To find the pressure that gives InAs (zinc blende) a change in volume per atom of -1.79 % (within 0.20 %), I ran UPET with PET-MAD-S 1.6 at several settings. The calculations can only be done at 1, 2, 3 and 4 GPa, so those are the values to pick from.

The starting point was 2 GPa, which gave -3.30 %. The value was too low. With one point I didn't know the direction, so I tried 1 GPa. That gave -1.73 %. This lies within the tolerance of the target. The search took two runs. Between the runs, an interpolation puts exactly -1.79 % near 1.04 GPa.